Finding the thickness of a hydrogen-capped film with (100) faces at which Si3Sn (Pmn2_1) attains a chosen minimum direct gap

At what thickness of a hydrogen-capped film with (100) faces does Si3Sn (Pmn2_1) reach a minimum direct gap of 1.94 eV, within 0.05 eV? I addressed this with a series of PBEsol calculations in GPAW. Calculations can be carried out only at the following settings: 4, 6, 8.1 and 10.1 Å.

I began at 10.1 Å and obtained 0.91 eV. My first run, at an end of the range of settings, fell short of the target. With every remaining setting on one side of it, I continued with 6 Å and obtained 1.34 eV. I continued in the same direction to 4 Å, as the last step had not gone far enough. This yielded 1.93 eV. The result agrees with the target within the tolerance, and the search was complete after three runs.